We search 11 crystals that contain cobalt for one with a Debye temperature of 377.23 K, within 7.00 K. Each candidate is calculated in turn with PET-OMat-S in UPET.

The mean nearest-neighbour distance of each candidate is known from previous calculations and is given in the table.

```json
[
  {"candidate": "Co3PdSi4", "structure": "R3", "mean nearest-neighbour distance (Å)": 2.3445},
  {"candidate": "FeCoNi6", "structure": "P4/mmm", "mean nearest-neighbour distance (Å)": 2.4837},
  {"candidate": "TiCo6W", "structure": "P4/mmm", "mean nearest-neighbour distance (Å)": 2.5233},
  {"candidate": "Co2NiPt5", "structure": "I4/mmm", "mean nearest-neighbour distance (Å)": 2.7019},
  {"candidate": "CoNiPt2", "structure": "Cmmm", "mean nearest-neighbour distance (Å)": 2.6462},
  {"candidate": "Co5CuTe8", "structure": "F-43m", "mean nearest-neighbour distance (Å)": 2.5049},
  {"candidate": "TaCo5", "structure": "C2/m", "mean nearest-neighbour distance (Å)": 2.4529},
  {"candidate": "Co2NiRh", "structure": "P3m1", "mean nearest-neighbour distance (Å)": 2.4857},
  {"candidate": "TaAlCoPt", "structure": "P4mm", "mean nearest-neighbour distance (Å)": 2.5577},
  {"candidate": "CoNiW2Si8", "structure": "P2/m", "mean nearest-neighbour distance (Å)": 2.3332},
  {"candidate": "Al3GaCo4", "structure": "Im-3m", "mean nearest-neighbour distance (Å)": 2.4750}
]
```

Among crystals that contain cobalt, a larger mean nearest-neighbour distance has in earlier results mostly gone with a lower Debye temperature, and we use this to pick the next candidate.

1. We start with CoNiW2Si8, which gives 431.97 K.
2. The result is above the target. Next is Co3PdSi4, with a larger mean nearest-neighbour distance of 2.3445 Å, which gives 503.16 K.
3. The rule of thumb fails for Co3PdSi4, whose result lies further from the target. So the mean nearest-neighbour distance is only part of the story, and we go on. Since the value is too high, we move to Co2NiRh, which has a larger mean nearest-neighbour distance (2.4857 Å). The result is 461.31 K.
4. This is too high, so we go to a crystal with a larger mean nearest-neighbour distance: TaAlCoPt, whose mean nearest-neighbour distance is 2.5577 Å. It gives 373.15 K.

So this is the crystal that matches the target of 377.23 K, and the search ends.